### Locating the thickness of a film with (111) faces at which Cu (fcc) reaches a target work function

We search for the thickness of a film with (111) faces at which the work function of Cu (fcc) reaches 4.88 eV within 0.01 eV, using PBE calculations in VASP 6.6.1. All calculations use structures that we first relax with PBEsol. The available settings are limited to 6.2, 8.3, 10.3 and 12.4 Å.

We start at 6.2 Å and obtain 4.73 eV.

Since the first run starts from the edge of the range and gives too low a value, the search can only move one way. The run with 8.3 Å follows and gives 4.77 eV.

The direction is right but the step too small, so the next run uses 12.4 Å and gives 4.87 eV.

The search therefore ends after three runs, since the result falls within the tolerance.